We search 15 crystals that contain phosphorus for a minimum optical phonon frequency of 125.3 cm⁻¹, allowing 4.0 cm⁻¹. The minimum optical phonon frequency of each candidate is computed separately with PET-MAD-S 1.6+D3(BJ) in UPET.

Below is the bulk modulus of each candidate, as obtained in earlier calculations.

```
candidate         bulk modulus (GPa)
As4P3Br3 (Cm)                     20
InBPN (P3m1)                     139
Al5SbAs3P (R3m)                   68
GaB5PN5 (Cm)                      79
CsK2P (Heusler)                   20
Al5As3P2 (I-4m2)                  74
Ga3SbAsP (Imm2)                   65
ZrPI (P3m1)                       32
InB5PN5 (Cm)                      75
Nb4As3P (C2)                     165
Al4In3As2P5 (Cm)                  72
In10SbAsP8 (Pm)                   63
Al4AsP3 (Pm)                      81
Al2BAsP2 (I-4m2)                  97
Al2Ga3InP6 (R3)                   80
```

For crystals that contain phosphorus, earlier results link a higher bulk modulus to a higher minimum optical phonon frequency in most cases. Candidates are picked with this in mind. The first result, for Al5SbAs3P, is 45.6 cm⁻¹. The result falls short of the target. We move to a higher bulk modulus and take Nb4As3P (165 GPa), which yields 124.6 cm⁻¹. This crystal falls within the tolerance and is therefore the match. The search took two runs.